**Matching a target band gap among crystals of space group Pm**

The aim is to find, among 11 crystals of space group Pm, one with a band gap of 2.714 eV, give or take 0.100 eV. Candidates are calculated one by one with MS2 in VASP. The table below shows each candidate's formation energy, as found in earlier calculations.

| candidate | formation energy (eV/atom) |
|---|---|
| K2Y2S3O | -2.22 |
| Al3GaAs2P2 | -0.60 |
| Ge5Pb3 | 0.22 |
| Cs2Y2S3O | -2.16 |
| Ge5Sn3 | 0.09 |
| Al3GaSb2As2 | -0.35 |
| SiSn5N8 | 0.04 |
| Bi4Se4I3Br | -0.50 |
| MgCdHg2SeS3 | -0.58 |
| Si5SnN8 | -0.85 |
| Rb2Y2S3O | -2.19 |

Previous results for crystals of space group Pm point to a simple pattern. Where the formation energy is higher, the band gap is mostly smaller, and the search follows that.

For the first candidate, SiSn5N8, the calculated band gap is 0.696 eV. That is too low, so a crystal with a lower formation energy is next: Cs2Y2S3O, whose formation energy is -2.16 eV/atom. It gives 2.325 eV. The result is below the target. Moving to a lower formation energy, we try K2Y2S3O (-2.22 eV/atom), which gives 2.724 eV. That matches 2.714 eV closely enough, so this crystal is the one.